The target is a band gap of 4.233 eV for BaHfTi2O7 (Imma), with a tolerance of 0.005 eV. The pressure is varied, and each setting is calculated with HSE06 in VASP. The structures used here were relaxed with r2SCAN before these calculations were made. Only the values 0, 4, 8, 12 and 16 GPa can be sampled in the calculations.

We start at 0 GPa. The result is 4.069 eV. Run one used the outermost setting, and the value came out too low. The remaining settings are all on one side. The search moved to 8 GPa. This run gave 4.184 eV.

From a straight line through the last two points, the target lies at about 11.4 GPa. The run at 12 GPa gives 4.218 eV. The last change helped but fell short. At 16 GPa, further along, the result is 4.244 eV. We found no setting that fits. 12 GPa and 16 GPa are neighbouring settings, and their results bracket the target of 4.233 eV. Both fall outside the tolerance. 16 GPa gives the closest value, 4.244 eV. A straight line between the two results meets the target at about 14.3 GPa.